Which of the crystals that contain chromium has the wanted formation energy

Let us find, among 16 crystals that contain chromium, one whose formation energy is -1.628 eV/atom within 0.080 eV/atom. We calculate the candidates one by one with r2SCAN in VASP. For every candidate the mean atomic mass is already known. Here it is:

| candidate | mean atomic mass (u) |
|---|---|
| CrMo2SiN4 (P-6m2) | 41.00 |
| ZnCr4CoO8 (F-43m) | 32.88 |
| TiCrC2 (R-3m) | 30.97 |
| Ta2Nb2CrN5 (P-6m2) | 66.97 |
| CrSb (NiAs type) | 86.88 |
| CrW2O9 (P4/mmm) | 46.97 |
| Cr3Sn (P6_3/mmc) | 68.67 |
| Na2CrO4 (Cmcm) | 23.14 |
| Ta2CrMoP4 (P3m1) | 79.22 |
| CrIn2TeO8 (Cmmm) | 44.77 |
| Ti3CrAlN5 (Cm) | 29.26 |
| Cr3MoSi4 (R3) | 45.53 |
| VCrAs2 (Pmc2_1) | 63.20 |
| CrMoP2 (P-6m2) | 52.47 |
| CrGe2S3 (Immm) | 48.91 |
| Nb2CrCN2 (P-3m1) | 46.31 |

This trend holds for crystals that contain chromium in earlier results: a higher mean atomic mass mostly comes with a higher formation energy. It helps us decide which candidate to try.

The first candidate is CrGe2S3. Its formation energy comes out as -0.357 eV/atom. Too high a result points to a lower mean atomic mass, and Ti3CrAlN5, at 29.26 u, is calculated next, yielding -1.588 eV/atom. So this crystal is the one we were looking for.